For InN (zinc blende), the share of In replaced by Al is to be found at which the bulk modulus equals 157.7 GPa to within 5.0 GPa. The question is answered by calculations with MACE-MPA-0, using MACE 0.3.16. No settings other than 0, 25, 50, 75 and 100 % were considered in the calculations.

First, a run at 0 % is performed, giving 111.7 GPa. The extreme setting used first gave too low a value. Consequently, only the settings on one side were left to be tried, and the run with 25 % followed, yielding 133.2 GPa. The target is estimated at about 53 % by a straight line through the two latest runs. The nearest setting that can be used is 50 %, and it gives 156.3 GPa. This value lies within the tolerance, so the search was concluded after three runs.

For reference, all runs are collected below in the order in which they were performed.

| share replaced (%) | bulk modulus (GPa) |
|---|---|
| 0 | 111.7 |
| 25 | 133.2 |
| 50 | 156.3 |